Our task is to find, among 11 crystals that contain arsenic, a crystal with a minimum direct gap of 2.751 eV, within 0.200 eV. Each candidate gets its own HSE06+D3(BJ) calculation in the unnamed plane-wave code. We take the crystal structures as relaxed beforehand with PBE, and compute everything here on top of them.

The table gives the mean atomic mass of each candidate, which we know from the start:

```
candidate          mean atomic mass (u)
Al7Sb3As3P (P1)                      58
Li2TaAsO6 (R3)                       37
Rb6BiAs (P4/mmm)                    100
Al4BiSbAs2 (R3m)                     74
Al2Ga3SbAs4 (R3m)                    68
GaIn2As2P (P3m1)                     80
Ga5As4P (R3m)                        68
Mg4As2O9 (P-3c1)                     26
AlInAs2 (R3m)                        73
Al4SbAs2P (R3m)                      51
Al3As2P (P3m1)                       44
```

We lean on a trend from earlier results. In crystals that contain arsenic, the ones with a higher mean atomic mass mostly show a smaller minimum direct gap, and that tells us where to look.

We try AlInAs2 first and find 0.933 eV.

Too low. We move to a lower mean atomic mass and take Al4SbAs2P, whose mean atomic mass is 51 u. It gives 1.400 eV.

That is too low, so we pick a crystal with a lower mean atomic mass: Li2TaAsO6, at 37 u, which gives 4.729 eV.

Fitting a straight line to the last two results, we land at a mean atomic mass of roughly 45 u. Among those left, Al3As2P is closest with 44 u, and it gives 2.863 eV.

This crystal fits 2.751 eV, and the search ends here after four runs.